### Effective hole mass of crystals that contain lithium: screening for a target value

Which of 11 crystals that contain lithium has an effective hole mass of 0.94 mₑ, within 0.07 mₑ? The effective hole mass is calculated with LDA in Quantum ESPRESSO, one candidate at a time. Relaxation of the structures had been done with PBEsol in advance. The table below lists the band gap for each candidate, as obtained in earlier calculations.

| candidate | band gap (eV) |
|---|---|
| Li3N (P6/mmm) | 1.128 |
| Li3P (P6/mmm) | 0.861 |
| LiO (P6_3/mmc) | 2.120 |
| Li2TaNbO6 (R-3) | 2.821 |
| LiScSe2 (P-6m2) | 0.577 |
| Li9P2N (R-3m) | 0.943 |
| NaLiSi4N6 (Cm) | 4.546 |
| Li9PN2 (R-3m) | 0.971 |
| LiSiBS4 (I-4) | 2.848 |
| LiScSeS (P-6m2) | 0.719 |
| LiScS2 (P-6m2) | 0.878 |

Among crystals that contain lithium, earlier results indicate that a larger band gap mostly goes with a larger effective hole mass. The choice of candidates was guided by this.

For Li9PN2, taken first, the effective hole mass is found to be 1.09 mₑ. To bring the value down, LiScSeS is calculated (band gap 0.719 eV, smaller): 0.63 mₑ. The target corresponds, by a straight line through the two latest results, to a band gap of about 0.889 eV. LiScS2 is closest at 0.878 eV. It gives 0.71 mₑ. Below target, hence a candidate with a larger band gap: Li9P2N (band gap 0.943 eV) gives 0.93 mₑ. With this result the search ends, since this crystal is the one being looked for.